Calculations with UPET 0.3.1 at the PET-OMat-S level were carried out candidate by candidate to find which of 13 crystals that contain palladium has an elastic constant C33 of 101 GPa within 10 GPa.

Earlier calculations provide the volume per atom for every candidate, as summarized below.

```
candidate   structure  volume per atom (Å³)
Fe4Ni2PdPt     P4/mmm                  12.6
InPdSn2         P-3m1                  24.9
Ba2Pd4Ge3P       P4mm                  21.2
Mn2Pd           P-3m1                  14.6
Ti2AlPd2P         R3m                  17.2
HgPd2Se3        P-3m1                  22.0
In3Pd3Sn2         R3m                  22.4
Au3Pd3Sn2         R3m                  18.1
Co2Ni2PdPt       P3m1                  12.7
LiY3Mg2Pd2       R-3m                  23.9
FePd4Pt3       I4/mmm                  15.1
NiPd2IrSi2       P3m1                  14.4
FeCo2Pd          P4mm                  12.3
```

Earlier results for crystals that contain palladium show that those with a larger volume per atom mostly have a lower elastic constant C33. This guides the choice among the candidates.

1. We began with Ti2AlPd2P, whose elastic constant C33 comes out as 226 GPa.
2. Being too high, this led us to a candidate with a larger volume per atom, namely In3Pd3Sn2 (22.4 Å³), for which the calculation gives 46 GPa.
3. On a linear estimate, the target should be met at a volume per atom near 20.8 Å³. Ba2Pd4Ge3P, with a volume per atom of 21.2 Å³, is the nearest of the remaining crystals and gives 110 GPa.

As this value agrees with 101 GPa within the tolerance, this is the crystal sought, and the search ends here.